For Sn2Se3S (C2/m), the biaxial strain in the (100) plane is to be found at which the mean nearest-neighbour distance equals 2.690 Å within 0.002 Å. To this end, a series of calculations is performed in VASP with PBE+D3(BJ). Runs were possible at -2, -1, 0, +1 and +2 % only, and the discussion below is confined to these settings.

At 0 %, the initial calculation yields a value of 2.680 Å. At +1 %, the calculation gives 2.689 Å. This setting was selected because the preceding value was too low and because stretching a crystal usually moves its atoms apart. As this value is within the tolerance of the target, the search is concluded, having required two runs in total.